We search 13 point defects in crystals that contain nitrogen for one with a defect formation energy of 1.821 eV to within 0.100 eV, computing each candidate in turn with SevenNet-l3i5 in SevenNet.

Previous calculations provide the following values of outward shift of the neighbours for the candidates:

| candidate | crystal structure | defect | mean outward shift of neighbours (Å) |
|---|---|---|---|
| Ti2CN | P-3m1 | Ti vacancy (next to 3 C and 3 N), cell of 47 atoms | 0.1 |
| GaAlN2 | P3m1 | Al-on-Ga antisite, +0.5% biaxial strain in the (0001) plane, cell of 36 atoms | −0.1 |
| Zn3Al2Ge3N8 | Cmm2 | Ge vacancy (site 2 of 2), cell of 31 atoms | 0.6 |
| ZrN | NiAs type | Zr vacancy, cell of 35 atoms | 0.1 |
| Sc2InN3 | P2_1/m | In vacancy, cell of 23 atoms | 0.1 |
| HfBrN | – | Br vacancy, sheet, cell of 23 atoms | 0.1 |
| W2MoN3 | R32 | N vacancy, cell of 23 atoms | −0.1 |
| Sc3Al2InN6 | P3m1 | N vacancy (site 4 of 6), cell of 47 atoms | 0.0 |
| Zr6CN5 | P2/m | Zr vacancy (site 1 of 4), cell of 23 atoms | 0.1 |
| GaAl3N4 | P-42m | Ga-on-Al antisite (site 1 of 2), −3% biaxial strain in the (001) plane, cell of 32 atoms | 0.1 |
| Sc3Al2N5 | R-3m | N vacancy (site 3 of 3), cell of 39 atoms | 0.1 |
| MoN | P6_3mc | Mo vacancy (site 2 of 2), cell of 31 atoms | 0.0 |
| Sc5GaN6 | P-3m1 | N vacancy (site 3 of 3), cell of 47 atoms | 0.1 |

Earlier results for point defects in crystals that contain nitrogen show that a larger outward shift of the neighbours mostly goes with a higher defect formation energy, which guides the choice of candidates.

We start with the Zr vacancy in Zr6CN5, which gives 3.335 eV. Since the value lies above the target, we choose the N vacancy in Sc3Al2InN6, a crystal with a smaller outward shift of the neighbours (0.0 Å). It returns 1.825 eV. With the target of 1.821 eV met, this crystal is the one sought, found after two runs.